## How the share of Ta replaced by Zr must be set to reach the wanted Young's modulus in TaC (rock salt)

Problem: at which share of Ta replaced by Zr does the Young's modulus of TaC (rock salt) reach 459.2 GPa, to within 7.0 GPa? This is answered by calculations with PBEsol in VASP. Calculations can only be run at the following settings: 25, 50, 75 and 100 %.

The first run, at 100 %, gives 412.6 GPa. Since the first run was already at an end of the range and came out too low, all remaining settings lie on one side. 50 % is next and gives 503.1 GPa. A straight line through the last two runs reaches the target at about 74 %. The nearest available setting is 75 %, which gives 460.5 GPa. This falls within the tolerance, which ends the search.